Volume per atom of PbTiO3 (P4mm) as a function of biaxial strain in the (001) plane

To locate the biaxial strain in the (001) plane that brings the volume per atom of PbTiO3 (P4mm) to 13.050 Å³ (tolerance 0.020 Å³), we carried out a series of r2SCAN calculations with VASP. Calculations are available only at the following settings: -2, -1, 0, +1 and +2 %.

The first run, at 0 %, gives 12.910 Å³.
This is too low, and since the direction of change is not yet known, a second run was made at +2 %. It gives 12.716 Å³.
From a linear estimate based on the last two runs, the target should be reached near -1.4 %. The run at -1 %, the nearest available setting, gives 13.061 Å³.
This lies within the tolerance of the target value, and the search therefore stops here.